Dependence of the Drude plasma energy of Pt2Si (I4/mmm) on the biaxial strain in the (001) plane

The aim is to find the biaxial strain in the (001) plane at which the Drude plasma energy of Pt2Si (I4/mmm) reaches 7.413 eV, within 0.060 eV. Calculations with PBEsol in the unnamed plane-wave code are used to answer this. Calculations are available only at the settings -3, -1.5, 0, +1.5 and +3 %.

The search begins at 0 %, where the result is 7.226 eV. A second point is needed, as the value is too low but one run cannot show which way to go. At +1.5 %, the result is 6.840 eV. Moving the setting this way made the result worse, so the next run is placed on the other side, at -3 %, where it gives 7.867 eV. A linear estimate from the last two results places the target near -1.0 %. The closest setting that can be used is -1.5 %, and it yields 7.439 eV. The result falls within the tolerance, which ends the search after four runs.